Which of 10 crystals of space group Pm that contain sulfur has a band gap of 0.599 eV, within 0.020 eV? The band gap is calculated with PBEsol in GPAW for one candidate at a time. The formation energy of each candidate is known from earlier calculations and is listed below.

```
candidate	formation energy (eV/atom)
Ge3SnSe2S2	-0.294
HgPb3SeS3	-0.339
Co2Sb2PS	-0.423
Zn4TeSeS2	-0.630
In4SeS3	-0.527
Cu4BiAs3S4	-0.161
Fe2Te3S	-0.295
Mg2Cd2HgSe4S	-0.772
Cd2Hg2Se3S	-0.400
Zn2Cd2Hg2Se3S3	-0.491
```

Earlier results for crystals of space group Pm that contain sulfur show that those with a higher formation energy mostly have a smaller band gap, which guides the choice among these candidates.

1. First comes Zn2Cd2Hg2Se3S3, with a band gap of 0.186 eV.
2. The value falls short, so the choice falls on a lower formation energy: Zn4TeSeS2 (−0.630 eV/atom) yields 0.585 eV.

Since this is within the tolerance of the target value, this crystal is the one that was looked for, found after two runs.